Target band gap in crystals that contain copper: candidate search

13 crystals that contain copper are candidates. Goal: band gap 1.77 eV within 0.09 eV. The band gap of each is computed in turn with HSE06 in VASP. The calculations use structures relaxed earlier with PBEsol.

The table lists the mean atomic mass of each candidate, known beforehand.

| candidate | mean atomic mass (u) |
|---|---|
| Al2Cu2Te3S (C2) | 74.49 |
| ScCuW2O8 (P2) | 50.35 |
| ScCuW2O8 (C2/c) | 50.35 |
| CuAg2AsSe4 (I-4) | 83.76 |
| CuAg3S2 (Ibam) | 75.21 |
| KCuO (I4/mmm) | 39.55 |
| In2Cu2Te3S (C2) | 96.45 |
| Al2CuAgSe4 (I-4) | 67.66 |
| AlCuTe2 (I-42d) | 86.43 |
| Ta2CuAgO6 (R32) | 62.93 |
| ZnCdCu4Si2Se8 (Pm) | 69.99 |
| Cu2TeSe (P-6m2) | 83.42 |
| InCuBr3 (P2_1/c) | 83.62 |

Guide for the choice: in earlier results on crystals that contain copper, those with a higher mean atomic mass mostly had a smaller band gap.

Starting with In2Cu2Te3S, the calculation gives 0.97 eV.

Below target. Cu2TeSe, whose mean atomic mass is lower at 83.42 u, gives 0.00 eV.

Against the rule of thumb, Cu2TeSe lies further from the target. So mean atomic mass does not decide alone. The search goes on. As the result falls short of the target, the next candidate has a lower mean atomic mass. ScCuW2O8 (P2) (50.35 u) yields 1.69 eV.

This is the crystal that was sought. The search ends.